Searching among crystals that contain cobalt for a given shear modulus

The task is to find, among 11 crystals that contain cobalt, a crystal whose shear modulus is 93.24 GPa to within 2.00 GPa. Each candidate is calculated in turn with MACE-MPA-0, using MACE.

The table below lists the volume per atom of every candidate, taken from earlier calculations.

```json
[
  {"candidate": "Co3PtSiS2 (R-3m)", "volume per atom (Å³)": 13.624},
  {"candidate": "TiCo6Si3Ge3 (P3m1)", "volume per atom (Å³)": 12.509},
  {"candidate": "Ti2CoNiSi2 (Pmn2_1)", "volume per atom (Å³)": 13.182},
  {"candidate": "CoPtSi4 (I4_1/amd)", "volume per atom (Å³)": 14.571},
  {"candidate": "Co6NiPt (Pmm2)", "volume per atom (Å³)": 11.640},
  {"candidate": "Ti2CoMo (P4/mmm)", "volume per atom (Å³)": 14.472},
  {"candidate": "Cd2Co3Ni3C2 (P4mm)", "volume per atom (Å³)": 11.380},
  {"candidate": "CoNi4Si10 (C2/m)", "volume per atom (Å³)": 13.318},
  {"candidate": "La2CoO4 (I4/mmm)", "volume per atom (Å³)": 13.761},
  {"candidate": "Co2AgW (P4/mmm)", "volume per atom (Å³)": 13.380},
  {"candidate": "Co3Ni4Pd8Pt (R3m)", "volume per atom (Å³)": 13.704}
]
```

We can guide the search with a trend seen in earlier results for crystals that contain cobalt: where the volume per atom is larger, the shear modulus is mostly lower.

The first candidate is Ti2CoNiSi2, and the calculation gives 83.20 GPa.

That falls short of the target, so we move to TiCo6Si3Ge3, which has a smaller volume per atom of 12.509 Å³. The calculation gives 93.12 GPa.

This is the crystal we wanted, found after two runs.